The aim is to find, among 9 crystals of space group Pm-3m that contain oxygen, a crystal whose formation energy is −1.1414 eV/atom within 0.0200 eV/atom. Each candidate is calculated in turn with vdW-DF-C09 in SIESTA. We list the mean nearest-neighbour distance of the candidates in the table below. The values are taken from earlier calculations.

| candidate | mean nearest-neighbour distance (Å) |
|---|---|
| ZnCu3O4 | 2.103 |
| Ca3SiO | 2.524 |
| Sr3SiO | 2.702 |
| Sc3CuO | 2.320 |
| Sr3VO4 | 2.477 |
| Mg3SiO | 2.287 |
| MgSc3O | 2.411 |
| Sc3ZnO | 2.333 |
| Zn3CuO4 | 2.117 |

Among crystals of space group Pm-3m that contain oxygen, a larger mean nearest-neighbour distance mostly goes with a lower formation energy. This is known from earlier results. We use it to choose the next candidate.

Candidate 1 is Ca3SiO. Its formation energy is −1.7155 eV/atom. This result is too low, so the next candidate should have a smaller mean nearest-neighbour distance. It is Mg3SiO, with a mean nearest-neighbour distance of 2.287 Å, and gives −1.1314 eV/atom. The result agrees with the target of −1.1414 eV/atom within the tolerance. This crystal is the one looked for.